Goal: a volume per atom of 19.657 Å³ (within 0.030 Å³) for La2SO2 (P-3m1), reached by changing the biaxial strain in the (0001) plane. Calculations were done with PBEsol in Quantum ESPRESSO 7.5. Only the settings 0, +0.8, +1.6 and +2.4 % were available for the runs.

Starting at 0 %, we obtained 19.251 Å³. Because stretching a crystal usually gives it more volume and the last result was too low, the next setting followed directly: +0.8 %. Its run gave 19.422 Å³. Drawing a straight line through the last two results put the target near +1.90 %. The closest setting we could use was +1.6 %. It gave 19.593 Å³. The last step went the right way but not far enough, so the next run was at +2.4 %, further on. It gave 19.762 Å³. No setting met the target. +1.6 % and +2.4 % are neighbours among the available settings and their results bracket 19.657 Å³, but neither was within the tolerance. The closest was +1.6 %, with 19.593 Å³. A straight line between the two results reaches the target at about +1.90 %.